Calculations with PBEsol in the unnamed code serve to find the biaxial strain in the (11-20) plane that brings the volume per atom of CsGeI3 (R3m) to 41.22 Å³, to within 0.06 Å³. Calculations are available only at -1, -0.5, 0, +0.5 and +1 %, so the answer must be chosen from these settings.

Starting at 0 % gives 41.45 Å³. The value so far is too high. Since stretching a crystal usually gives it more volume, the next run uses -0.5 %, which gives 41.18 Å³. This meets the target of 41.22 Å³ within the tolerance, and no further runs are needed. Interpolation between the runs puts the exact value of 41.22 Å³ at about -0.426 %.